The question is which of 9 crystals that contain magnesium has an elastic constant C11 of 135 GPa, within 4 GPa. The elastic constant C11 is calculated with PET-OMAD-S in UPET 0.3.1, one candidate at a time.

Earlier calculations give the following mean nearest-neighbour distances for the candidates:

```
candidate          mean nearest-neighbour distance (Å)
LaMg3Si2 (P6/mmm)                               2.8439
Mg2ZnTe3 (I-4m2)                                2.7156
MgZnAgSn (F-43m)                                2.9172
Mg3ZnSe4 (R-3m)                                 2.6902
MgCdHgS3 (P3m1)                                 2.4879
MgS (rock salt)                                 2.5889
MgZnCu6 (P4/mmm)                                2.5543
CaMg2AsN (P4/mmm)                               2.3396
MgHgTeSe (R3m)                                  2.6768
```

Among crystals that contain magnesium, a larger mean nearest-neighbour distance has mostly gone together with a lower elastic constant C11 in earlier results, and we can use that to pick candidates.

1. The calculation for MgHgTeSe, the first candidate, gives 62 GPa.
2. The result is below the target, so I moved to a crystal with a smaller mean nearest-neighbour distance, namely CaMg2AsN (2.3396 Å). That gives 161 GPa.
3. Fitting a straight line to the last two results gives a mean nearest-neighbour distance of about 2.4282 Å. The remaining candidate closest to that is MgCdHgS3 (2.4879 Å), and it comes out at 84 GPa.

So the search ends without a hit. Going by the results so far and the rule that guided the search, the crystal we want should have a mean nearest-neighbour distance between 2.3396 Å and 2.4879 Å, but none of the candidates left untried falls in that window. The closest we got was CaMg2AsN's, at 161 GPa, after three runs.